Our goal is a density of 3.57 g/cm³ for SiGeN2O (P2_1), within 0.01 g/cm³, and the setting we can change is the biaxial strain in the (100) plane. We find it by running PET-OMat-S calculations in UPET. We cannot choose any setting we like here. The only ones we can run are 0, +0.75, +1.5 and +2.25 %.

As a starting point we choose 0 %, and the calculation gives 3.65 g/cm³.

The value so far is too high. We know that stretching a crystal usually lowers its density, so the next setting should lie on the side this points to. We try +0.75 %, which gives 3.61 g/cm³.

If we draw a straight line through the last two results, it meets the target at roughly +1.50 %. We take the closest available setting, +1.5 %, and get 3.57 g/cm³.

We have reached 3.57 g/cm³ within the tolerance, and the search ends here.